11 films that contain sulfur are candidates. Goal: ionisation energy 6.76 eV within 0.07 eV. The ionisation energy of each is computed in turn with PBE in GPAW 26.7.0. The mean nearest-neighbour distance of each candidate is known from earlier calculations:

```
candidate       crystal structure                   film  mean nearest-neighbour distance (Å)
MgS(001)                rock salt                 12.9 Å                                2.572
ZnCd2S3(100)                I-4m2                  6.1 Å                                2.421
NaYS2(11-20)                 R-3m                  8.0 Å                                2.665
SiS2(110)                   I-42d                 12.0 Å                                2.108
ZnS(10-10)                 P6_3mc                 10.0 Å                                2.282
CuInS2(11-20)                P3m1                  5.9 Å                                2.332
Li2S(110)            antifluorite                  6.1 Å                                2.416
AlCuS2(110)                 I-42d                  5.7 Å                                2.237
HfTiS4(010)                    Pc                 18.6 Å                                2.416
Zr2Ti2SO7(100)                  –  8 Å, S at the surface                                1.959
AlGaS3(001)                  C2/m                 20.6 Å                                2.309
```

The choice relies on earlier results for films that contain sulfur: where the mean nearest-neighbour distance is larger, the ionisation energy is mostly lower.

Li2S(110) is calculated first: 5.31 eV.

The value is too low. Zr2Ti2SO7(100), with a smaller mean nearest-neighbour distance of 1.959 Å, comes next and gives 7.27 eV.

By a linear estimate from the last two results, the target lies at about 2.078 Å in mean nearest-neighbour distance. Next is SiS2(110) (2.108 Å): 6.77 eV.

This crystal satisfies the search for 6.76 eV. Total: three runs.